The question is which biaxial strain in the (0001) plane gives Si5SnC6 (R3) an in-plane stress of −5.56 GPa, within a tolerance of 0.90 GPa. Each step is a calculation with MACE-MPA-0, carried out in MACE. Runs are available at -1.6, -0.8, +0.8 and +1.6 % and at no other settings.

The search begins at +0.8 %, where the result is 3.75 GPa. So far the result is too high. Physics offers a guide here: more stretching needs more tensile stress. Following that hint, the next run uses −0.8 % and yields −3.99 GPa. The last step went the right way but not far enough, so the next run goes further, to −1.6 %. It gives −8.30 GPa. No available setting delivers the target of −5.56 GPa within the tolerance. It lies between the results of the neighbouring settings −1.6 % and −0.8 %, of which −0.8 % is closer at −3.99 GPa. Drawing a straight line between those two results suggests the target would be met at around −1.09 %.